At which biaxial strain in the (001) plane does the volume per atom of Cu3AsS4 (P-43m) come to 18.49 Å³, to within 0.02 Å³? Calculations with MACE-MPA-0 in MACE are used to answer this. Calculations are available only at the following settings: -2.4, -1.6, -0.8 and 0 %.

The first run, at 0 %, gives 18.70 Å³. So far the result is too high. It is known that stretching a crystal usually gives it more volume. The search therefore moves to -1.6 %, which yields 18.50 Å³. With this result inside the tolerance, the search is complete after two runs.